# A search over the share of Zn replaced by Be for a target shear modulus of ZnSe (zinc blende)

I ask at which share of Zn replaced by Be the shear modulus of ZnSe (zinc blende) reaches 53.01 GPa, within 1.00 GPa, and answer this with PBEsol calculations in VASP. Only the settings 0, 25, 50, 75 and 100 % could be computed, so the answer has to be chosen from among them.

A first calculation at 0 % results in 29.07 GPa. My first result, obtained at one limit of the settings, was below the target. With only one direction left to explore, I ran 25 % next and obtained 33.26 GPa.

The change was in the right direction yet too small. I move further, to 75 %, and obtain 44.80 GPa. Since the previous step went the right way but not far enough, the next run is at 100 %. The result is 53.67 GPa. This is close enough to 53.01 GPa to meet the tolerance, and I stopped there.